### Which of the lead-doped crystals reaches the wanted change in volume per atom?

Which of 13 lead-doped crystals has a change in volume per atom of 6.61 %, within 0.20 %? We calculate the change in volume per atom one candidate at a time with PBEsol in Quantum ESPRESSO 7.5. Earlier calculations give the distance to the site's neighbours for each candidate, as the table lists.

```
candidate,crystal structure,defect,mean distance to neighbours (Å)
AlPt,P2_13,"Pb-doped, cell of 32 atoms",2.75
Nb3In,Pm-3n,"Pb-doped, cell of 32 atoms",2.96
GaAlN2,Pmn2_1,"Pb-doped, cell of 32 atoms",2.24
AlBO3,R-3c,"Pb-doped, cell of 40 atoms",2.25
SrLaAlO4,I4mm,"Pb-doped, cell of 35 atoms",2.21
Al3Ga3PN5,P3m1,"Pb-doped, cell of 36 atoms",2.43
GaInSb2,P3m1,"Pb-doped, cell of 36 atoms",2.90
Hf3Ru3As2P,P-6,"Pb-doped, cell of 27 atoms",2.74
TiNbInC,P-6m2,"Pb-doped, cell of 32 atoms",3.07
AlGaPN,P3m1,"Pb-doped, cell of 32 atoms",2.41
AlGa2As2N,I-4m2,"Pb-doped, cell of 30 atoms",2.50
SrZrO3,Pnma,"Pb-doped, cell of 40 atoms",2.75
Zr4Ti4N5,P-4m2,"Pb-doped, cell of 26 atoms",2.70
```

For lead-doped crystals, earlier results show that the change in volume per atom mostly falls as the distance to the site's neighbours rises, with a larger distance to the site's neighbours giving a smaller change in volume per atom. This steers the search. The first candidate is Pb-doped GaInSb2, and its change in volume per atom comes out at 1.10 %. We are below the target and move to a smaller distance to the site's neighbours: Pb-doped SrLaAlO4, at 2.21 Å, yields 6.47 %. This crystal is the one the search looks for, so it ends here.